For ScSe (rock salt), we search for the share of Se replaced by N that yields a bulk modulus of 91.0 GPa within 6.0 GPa, running PBEsol calculations in Quantum ESPRESSO 7.5. Runs are available at 0, 25, 50, 75 and 100 % and at no other settings.

Starting at 50 %, we find 127.7 GPa.

This is too high, and a single run does not show which way to go, so a second run follows at 25 %. It gives 107.2 GPa.

Drawing a straight line through the two latest results puts the target near 5 %. At 0 %, the closest setting on offer, the result is 92.0 GPa.

With this result inside the tolerance, the search concludes.